## The density across crystals that contain sulfur: locating a target value

Objective: one of 11 crystals that contain sulfur with a density of 5.45 g/cm³, to within 0.08 g/cm³. Method: SevenNet-l3i5 in SevenNet 0.13.0, one candidate per run.

The following table lists the known mean atomic mass of each candidate.

| candidate | mean atomic mass (u) |
|---|---|
| TiAgS2 (R3m) | 54.96 |
| Mg2SeS (P6_3mc) | 39.91 |
| HfSnS4 (I4_1/a) | 70.91 |
| Mg3Zn2S5 (I4/mmm) | 36.40 |
| Mn2NiS4 (spinel) | 42.40 |
| La4Se3SO4 (Cm) | 74.05 |
| GeSnS2 (P4/mmm) | 63.86 |
| Zr2HfTiS8 (C222) | 55.44 |
| Ge4Se7S (C2) | 72.95 |
| ZnCuS2 (P-4m2) | 48.26 |
| GaInS2 (I222) | 62.17 |

For crystals that contain sulfur, a higher density is mostly found together with a higher mean atomic mass, according to earlier results. Candidates are chosen accordingly.

The first calculation, for ZnCuS2, yields 4.25 g/cm³. The value falls short of the target. GeSnS2, whose mean atomic mass is higher at 63.86 u, is calculated next. It gives 4.67 g/cm³. The last value lies below the target. Moving to a higher mean atomic mass, La4Se3SO4 (74.05 u) is calculated, and 5.95 g/cm³ is obtained. Assuming a straight line through the last two results, the target lies at a mean atomic mass of about 70.07 u. HfSnS4 (70.91 u) is closest and yields 5.50 g/cm³. With this result, the crystal matching the target of 5.45 g/cm³ is found.